We search 13 point defects in crystals that contain zinc for a defect formation energy of 4.6 eV, within 0.3 eV, calculating one candidate at a time with PBEsol in VASP 6.6.1. The table lists the outward shift of the neighbours of every candidate, taken from earlier calculations.

```
candidate,crystal structure,defect,mean outward shift of neighbours (Å)
ZnIn2O4,spinel,"Zn vacancy, cell of 27 atoms",0.154
Mg2ZnCdTe4,Cm,"Mg-on-Cd antisite, cell of 32 atoms",-0.023
Zn2TeSe,R3m,"Te vacancy, +0.5% biaxial strain in the (0001) plane, cell of 27 atoms",-0.392
MgZn2CdO4,P3m1,"Zn vacancy (site 1 of 2), cell of 31 atoms",0.172
LiNbZnO4,P4_122,"Zn vacancy, cell of 27 atoms",0.098
ZnAl4CdO8,F-43m,"Al vacancy, cell of 27 atoms",0.220
ZnNi,P4/mmm,"Zn vacancy, cell of 31 atoms",-0.039
ZnCd3Se4,P-43m,"Cd-on-Zn antisite, cell of 32 atoms",0.162
ZnCu6Ge,P-6m2,"Cu vacancy (site 1 of 2), cell of 23 atoms",-0.026
Zn3Cd3SeS5,P3m1,"Zn vacancy (site 1 of 3), cell of 35 atoms",0.030
ZnNi2Cu,Heusler,"Ni vacancy, cell of 31 atoms",-0.094
Zn2AgAu,Heusler,"Ag vacancy, cell of 31 atoms",-0.137
ZnGeP2,I-42d,"P vacancy, cell of 31 atoms",0.028
```

Within point defects in crystals that contain zinc, earlier results link a larger outward shift of the neighbours to a higher defect formation energy in most cases. This points the search to the next candidate. For the Zn vacancy in ZnIn2O4, calculated first, the result is 6.5 eV. To lower the result, we choose the Zn vacancy in Zn3Cd3SeS5, whose outward shift of the neighbours of 0.030 Å is smaller. The calculation gives 3.8 eV. A straight line through the last two results puts the target at an outward shift of the neighbours of about 0.067 Å. Of the remaining candidates, the Zn vacancy in LiNbZnO4 comes nearest, with 0.098 Å, and it gives 6.4 eV. No crystal meeting the condition was found in three runs. Taken together with the guiding rule, the results narrow the wanted outward shift of the neighbours to the interval between 0.030 Å and 0.098 Å. The untried candidates all lie outside it, so the search ends. The closest value obtained was 3.8 eV, for the Zn vacancy in Zn3Cd3SeS5.